Goal: find the uniaxial strain along z at which the pressure of BN (zinc blende) equals −3.9 GPa to within 1.0 GPa. Method: PBEsol calculations in the unnamed plane-wave code. Runs can be done at -2.5, -0.5, +1 and +3 %, and at no other setting.

The first setting tried is −0.5 %, which gives 1.9 GPa. The next run uses +1 % and gives −3.8 GPa. This choice follows from two facts: the value so far is too high, and stretching a crystal lowers the pressure in it. This lies within the tolerance around the target, and the search is complete after two runs.